Here we search for the biaxial strain in the (0001) plane at which the density of In2Ni3Pd (P-6m2) equals 8.970 g/cm³ to within 0.009 g/cm³, using PBEsol in GPAW 26.7.0. Calculations are only available at the following settings: -1.5, -1, -0.5 and 0 %.

To begin with, we calculate at -0.5 % and get 9.024 g/cm³.

With the value too high at this point, the physics helps: stretching a crystal usually lowers its density. Following that, the next setting is 0 %, which gave 8.965 g/cm³. That is inside the tolerance for a target of 8.970 g/cm³, so we stop after two runs.